Which strain along [001] under uniaxial stress gives BaZrIn6 (P4/mmm) a mean nearest-neighbour distance of 3.2160 Å, to a tolerance of 0.0005 Å? Runs with PET-MAD-S 1.6 in UPET settle the question. The settings open to calculation are restricted to -1, 0, +1 and +2 %.

Starting at +1 %, one obtains 3.2230 Å. The search has so far produced a value that is too high. Because stretching a crystal usually moves its atoms apart, it proceeds to 0 %, where the result is 3.2196 Å. A straight line through the last two runs reaches the target at about −1.1 %. The nearest available setting, −1 %, gives 3.2162 Å. This falls within the tolerance of the target, so the search ends.